### Target Fermi velocity of TaAl2Ni (I-4m2) and the corresponding strain along [001] under uniaxial stress

Calculations with PBE in Quantum ESPRESSO were used to find the strain along [001] under uniaxial stress at which TaAl2Ni (I-4m2) attains a Fermi velocity of 3.103 ×10⁵ m/s, within 0.006 ×10⁵ m/s. Only the values -4.5, -3, -1.5 and 0 % can be sampled in the calculations.

The calculation at -3 %, the first of the series, gave 3.149 ×10⁵ m/s.

The result exceeds the target. Since one run cannot indicate the direction, a further run was made at -4.5 %, which yielded 3.100 ×10⁵ m/s. The value agrees with the target of 3.103 ×10⁵ m/s within the tolerance, and the search was therefore stopped after two runs.